Which of 9 crystals of space group P3m1 has an effective electron mass of 0.10 mₑ, within 0.02 mₑ? We calculate the effective electron mass with GLLB-SC in GPAW 26.7.0, one candidate at a time. All calculations start from structures previously relaxed with PBEsol. The minimum direct gap of each candidate is known from earlier calculations and is listed in the table below.

| candidate | minimum direct gap (eV) |
|---|---|
| MgZn5Te6 | 2.163 |
| TiSi2C3 | 2.195 |
| ScAl2N3 | 5.521 |
| MgZn5S6 | 3.947 |
| Cd2PI | 0.790 |
| Al2GaAsP2 | 2.679 |
| MgZn5Se6 | 2.536 |
| Y3Sc2GaN6 | 2.184 |
| Cd3HgSeS3 | 1.281 |

For crystals of space group P3m1, earlier results suggest that the effective electron mass is mostly larger where the minimum direct gap is larger. We use this as a guide.

First, Al2GaAsP2 is calculated, with a result of 0.34 mₑ. The result is too high. Going to a smaller minimum direct gap leads us to Cd3HgSeS3 (minimum direct gap 1.281 eV), with a result of 0.11 mₑ. This crystal meets the target within the tolerance, and no further candidates need to be checked.